Among 12 point defects in crystals that contain iodine, a crystal with a defect formation energy of 0.49 eV is sought, within a tolerance of 0.07 eV. Each candidate is calculated in turn, with PBE in the unnamed plane-wave code.

The candidates and their maximum shift of a host atom, as obtained in earlier calculations, are as follows.

<table>
<tr><th>candidate</th><th>crystal structure</th><th>defect</th><th>max. shift of a host atom (Å)</th></tr>
<tr><td>CuAg3I4</td><td>P-43m</td><td>O interstitial, cell of 33 atoms</td><td>0.74</td></tr>
<tr><td>CsCu2I3</td><td>Cmcm</td><td>Cs interstitial, cell of 25 atoms</td><td>1.34</td></tr>
<tr><td>NaLiI6O16</td><td>P-4</td><td>O vacancy (site 4 of 4), cell of 23 atoms</td><td>0.79</td></tr>
<tr><td>Hf2Si2PI</td><td>P4mm</td><td>I vacancy, cell of 23 atoms</td><td>0.07</td></tr>
<tr><td>Cs2HgPdI6</td><td>I4/mmm</td><td>Hg vacancy, cell of 39 atoms</td><td>0.65</td></tr>
<tr><td>Hg2AsI</td><td>R3m</td><td>I vacancy, cell of 27 atoms</td><td>0.48</td></tr>
<tr><td>Cs2SnI6</td><td>Fm-3m</td><td>Cs interstitial, cell of 37 atoms</td><td>1.92</td></tr>
<tr><td>Cs3La3Si2I4</td><td>Cc</td><td>Si vacancy (site 1 of 2), cell of 23 atoms</td><td>0.55</td></tr>
<tr><td>AgBiAsI</td><td>R3m</td><td>Bi-on-I antisite, cell of 28 atoms</td><td>0.25</td></tr>
<tr><td>BiSI</td><td>Pnma</td><td>S vacancy, cell of 23 atoms</td><td>0.49</td></tr>
<tr><td>Sn6As3I2Cl</td><td>C2/m</td><td>I-on-As antisite (site 2 of 2), cell of 36 atoms</td><td>0.51</td></tr>
<tr><td>AgI</td><td>I-4m2</td><td>Ag vacancy, +3% biaxial strain in the (001) plane, cell of 31 atoms</td><td>0.08</td></tr>
</table>

In earlier work on point defects in crystals that contain iodine, crystals with a larger maximum shift of a host atom have mostly shown a lower defect formation energy. The next candidate is chosen with this in mind. For the Bi-on-I antisite in AgBiAsI, the first candidate, the calculation gave 1.56 eV. As the value is too high, the search moved to a larger maximum shift of a host atom, choosing the O interstitial in CuAg3I4 (0.74 Å). The calculation gave 0.85 eV. A linear estimate from the last two results placed the target at a maximum shift of a host atom of about 0.99 Å. The nearest candidate left was the O vacancy in NaLiI6O16 (0.79 Å), which gave 1.69 eV. For the O vacancy in NaLiI6O16, the result moved in the wrong direction. This shows that the maximum shift of a host atom is not all that matters. The search continues with the remaining candidates. As the value is too high, the search moved to a larger maximum shift of a host atom, choosing the Cs interstitial in CsCu2I3 (1.34 Å). The calculation gave 0.44 eV. This identifies the crystal in question, and no further candidates were examined.